## Setting the lattice parameter b of AlB2SbP2 (P3m1) by adjusting the share of P replaced by As

At which share of P replaced by As does the lattice parameter b of AlB2SbP2 (P3m1) reach 3.62 Å, within 0.01 Å? Calculations with PBEsol in VASP answer this. Runs are possible at 0, 25, 50, 75 and 100 % and at no other setting.

The search begins with a run at 75 %, which gives 3.67 Å.

This is too high, and a single run does not show which way to go, so a second run is made at 25 %. It gives 3.62 Å.

No more runs are needed, since this result is within the tolerance of the target.